**Setting the volume per atom of TiCu (P4/nmm) by means of pressure**

The task is to find the pressure at which the volume per atom of TiCu (P4/nmm) reaches 13.110 Å³, within 0.040 Å³. Calculations with LDA in CP2K answer this. Calculations are available only at 0, 3, 6 and 12 GPa.

A first calculation at 0 GPa yields 13.445 Å³. A result that is too high calls for a change of setting. The change is chosen because pressure lowers the volume per atom. 6 GPa is taken next. It yields 12.983 Å³. A linear estimate from the last two runs puts the target near 4.4 GPa. The closest setting that can be used is 3 GPa. The run there gives 13.204 Å³. Settings 3 GPa and 6 GPa are neighbours. One result lies above 13.110 Å³, the other below it. Both are outside the tolerance. The closer result belongs to 3 GPa and is 13.204 Å³. A linear estimate places the target at about 4.3 GPa.